**A search of crystals that contain silicon for a given minimum direct gap**

Target: a minimum direct gap of 5.66 eV, within 0.20 eV, among 13 crystals that contain silicon. Method: PBE in CP2K, one candidate per run. The geometries come from a prior relaxation with PBEsol, a method other than the one used for the properties.

The following table lists the candidates with their mean atomic mass, which is known beforehand.

| candidate | mean atomic mass (u) |
|---|---|
| ScGaSi2O7 (C2) | 25.7 |
| ZrSi2N4 (R3m) | 29.1 |
| SiSnC2 (P3m1) | 42.7 |
| HfSi3O8 (R3m) | 32.6 |
| RuSi (P2_13) | 64.6 |
| Si6Ge7Sn (C2) | 56.8 |
| SiGe5N8 (Cc) | 35.9 |
| SiGe (R3m) | 50.4 |
| Si3Sn (Fmm2) | 50.7 |
| Al2SiO5 (Cmcm) | 20.3 |
| HfSiO4 (P6_3mc) | 45.1 |
| ZrSi3O8 (Cmmm) | 25.3 |
| TiSiO4 (P2/c) | 23.3 |

For crystals that contain silicon, earlier results suggest that the mean atomic mass and the minimum direct gap mostly move in opposite directions. Candidates with a higher mean atomic mass are therefore expected to have a smaller minimum direct gap.

The first candidate is SiGe, with a minimum direct gap of 0.70 eV. The result lies below the target, which points to a lower mean atomic mass. The next candidate is Al2SiO5, with 20.3 u, and it gives 5.59 eV. The deviation is within the tolerance. The crystal sought has therefore been found after two runs.